The task is to find, among 15 crystals of space group Aem2, a crystal whose Young's modulus is 253.9 GPa, within 7.0 GPa. Each candidate is calculated in turn with PET-MAD-S 1.6 as implemented in UPET 0.3.1. The volume per atom of each candidate is known from earlier calculations and is listed in the following table.

```
candidate	volume per atom (Å³)
ZnCu2GeSe4	21.85
GaCuTeS	22.87
Al2CuAgTe4	29.20
Al3In3Sb2AsP3	25.89
AlIn3SbP3	26.30
MgZnCdHgTe4	33.05
CdCu2GeS4	19.83
MgIn2SnAs4	28.12
CdCu2SiTe4	28.34
ZnCu2GeS4	18.57
CdCu2SiSe4	22.85
CaZnSnSe4	28.33
Hf3TaSiC	15.99
ZnBeGeSnP4	20.08
Hf3TaSiGe	18.09
```

Among crystals of space group Aem2, a larger volume per atom has mostly gone together with a lower Young's modulus in earlier results, and the choice of candidates is guided by this.

The search begins with AlIn3SbP3. Its Young's modulus is 77.2 GPa.

The result lies below the target. Moving to a smaller volume per atom, we calculate Hf3TaSiGe (volume per atom 18.09 Å³) and find 225.2 GPa.

A linear estimate from the last two results places the target near a volume per atom of 16.50 Å³. The closest remaining candidate is Hf3TaSiC (15.99 Å³), which yields 257.3 GPa.

This crystal is therefore the one that was sought, and the search ends after three runs.